Among 10 crystals that contain tin, the goal is a minimum direct gap of 1.91 eV, within 0.10 eV. Candidates are calculated individually with rev-vdW-DF2 using VASP. The formation energy values below come from earlier calculations, one for each candidate.

| candidate | formation energy (eV/atom) |
|---|---|
| Sn3SO6 (Cmcm) | -1.46 |
| SnPb3Br8 (P-6m2) | -1.00 |
| BaSnF4 (P4/nmm) | -3.23 |
| SnBi2Te4 (R-3m) | -0.25 |
| ZnSnO2 (Pmm2) | -1.28 |
| SnI2 (Pnma) | -0.80 |
| GeSnTeSe (P2_1/m) | -0.22 |
| CuSn2SbF8 (P4mm) | -2.03 |
| MgSnF4 (Pmn2_1) | -2.89 |
| Sn8TeS7 (Cm) | -0.54 |

For crystals that contain tin, earlier results show that those with a higher formation energy mostly have a smaller minimum direct gap. That helps decide which candidate to try next.

First up is SnBi2Te4, and its minimum direct gap is 0.36 eV.

Since the result is too low, I moved to a crystal with a lower formation energy, namely Sn3SO6 (-1.46 eV/atom), which gives 2.56 eV.

From a straight line through the two most recent results, the target should sit at a formation energy of about -1.10 eV/atom. The best match left is SnPb3Br8 at -1.00 eV/atom, giving 2.59 eV.

The result for SnPb3Br8 moved away from the target, against the rule of thumb, so the formation energy is not the only thing that matters here. Since the result is too high, I moved to a crystal with a higher formation energy, namely Sn8TeS7 (-0.54 eV/atom), which gives 0.97 eV.

A straight line through the last two results puts the target at a formation energy of about -0.81 eV/atom. Of the remaining candidates, SnI2 is closest, at -0.80 eV/atom, and it gives 1.86 eV.

That is within tolerance, so this crystal is the answer to the search.